At which strain along [100] under uniaxial stress does the uniaxial stress of PdPt3Si4 (Pm) reach 1.56 GPa, within 0.20 GPa? You answer this with SevenNet-0 calculations in SevenNet. Only the settings -2, -1, +1 and +2 % are available for runs.

You start at -2 % and obtain -1.89 GPa.

So far the result is too low. We know that more stretching needs more tensile stress. This tells us which side to search, and the next run uses +1 %, which gives 0.81 GPa.

The last two runs, joined by a straight line, suggest about +1.8 %. The closest available choice is +2 %, and it yields 1.53 GPa.

With this result the search is complete.